### Screening crystals that contain zinc for a target formation energy

Among 9 crystals that contain zinc, we search for one with a formation energy of -0.691 eV/atom within 0.030 eV/atom, calculating each candidate separately with PBEsol in GPAW. For each candidate, the mean nearest-neighbour distance from earlier calculations is listed here.

\begin{tabular}{lrr}
\hline
candidate & structure & mean nearest-neighbour distance (Å) \\
\hline
Zn4TeSe3 & P3m1 & 2.4605 \\
ZnCd3S4 & P-43m & 2.4050 \\
ZnCd5BiAsP2 & Amm2 & 2.5169 \\
Zn6TeSe4S & P3m1 & 2.4269 \\
ZnAgPt2 & P4/mmm & 2.6733 \\
ZnPbSe2 & I4/mcm & 2.6658 \\
Zn2Si & antifluorite & 2.5190 \\
ZnSnTe2 & R-3m & 2.9220 \\
ZnHg3Te2S2 & P3m1 & 2.5345 \\
\hline
\end{tabular}

Earlier results for crystals that contain zinc show that those with a larger mean nearest-neighbour distance mostly have a higher formation energy. This guides the choice of the next candidate. The first candidate is ZnHg3Te2S2, whose formation energy comes out as -0.246 eV/atom. To bring the value down, ZnCd3S4 is calculated (mean nearest-neighbour distance 2.4050 Å, smaller): -0.679 eV/atom. This is the crystal we were looking for, so the search ends.